# Setting the band gap of Si5Ge4C (I-4m2) by varying the biaxial strain in the (001) plane

The task is to find the biaxial strain in the (001) plane at which Si5Ge4C (I-4m2) has a band gap of 0.361 eV, to within 0.010 eV. Each run uses GFN1-xTB in tblite. Runs can only be done at -1, 0, +1 and +2 %. Nothing in between is available.

We start at 0 % and obtain 0.245 eV.

With the value too low and no trend from one run, the next calculation at +1 % gives 0.309 eV.

A straight line through the two latest runs crosses the target at about +1.8 %. The run at +2 %, nearest to this, gives 0.362 eV.

This lies within the tolerance, and the search ends.